# Finding the biaxial strain in the (001) plane at which Mg3Br4F2 (I4/mmm) reaches a target minimum direct gap

At which biaxial strain in the (001) plane does the minimum direct gap of Mg3Br4F2 (I4/mmm) reach 3.253 eV, within 0.009 eV? We answer this with PBEsol calculations in SIESTA. The choice is limited to -1.2, 0, +1.2 and +2.4 %. A run at a setting in between is not possible.

The first run, at +2.4 %, gives 3.173 eV.
We started at an extreme setting. The value there is too low. This leaves settings on one side only. Next comes 0 %, with a result of 3.316 eV.
We draw a straight line through the last two results. It meets the target near +1.1 %. We run at +1.2 %, the closest setting, and get 3.251 eV.
The result lies within the tolerance of the target value. We stop.

All runs described above are listed here in order.

```
strain (%)	minimum direct gap (eV)
2.4	3.173
0	3.316
1.2	3.251
```